The question taken up next concerns RbBr (rock salt): which pressure gives it a minimum direct gap of 4.95 eV, to within 0.02 eV? It is settled by calculations with revTPSS in VASP 6.6.1. Calculations are available at 0, 1, 2, 3 and 4 GPa and at no other settings.

At 0 GPa, the starting point, the result is 4.68 eV. Since the first run sat at a limit of the range and undershot, the remaining candidates all lie on one side. Of these, 1 GPa comes next, with a result of 4.84 eV.

A straight line through the last two runs reaches the target at about 1.7 GPa. The nearest available setting is 2 GPa, which gives 4.96 eV. That is close enough to the target of 4.95 eV, so no further run is needed.